The question is which of 8 elemental crystals has a product of resistivity and mean free path of 3.1 ×10⁻¹⁶ Ω m², within 0.3 ×10⁻¹⁶ Ω m². The product of resistivity and mean free path is calculated with RPBE in VASP 6.6.1, one candidate at a time. Previously calculated values of the volume per atom are shown below. Each row is one candidate.

```
candidate	volume per atom (Å³)
Fe (bcc)	11.703
Li (hcp)	21.096
Al (fcc)	16.746
Pt (fcc)	15.883
Mg (hcp)	23.587
Mo (bcc)	15.971
Rh (fcc)	14.307
Hf (hcp)	23.027
```

The choice of candidate relies on earlier results for elemental crystals. In those results, the product of resistivity and mean free path is mostly larger where the volume per atom is larger. First, Mo is calculated. It gives 6.2 ×10⁻¹⁶ Ω m². The value exceeds the target. The search moves to a smaller volume per atom. Rh has 14.307 Å³ and gives 3.3 ×10⁻¹⁶ Ω m². This crystal reaches 3.1 ×10⁻¹⁶ Ω m² within the tolerance. The search stops here.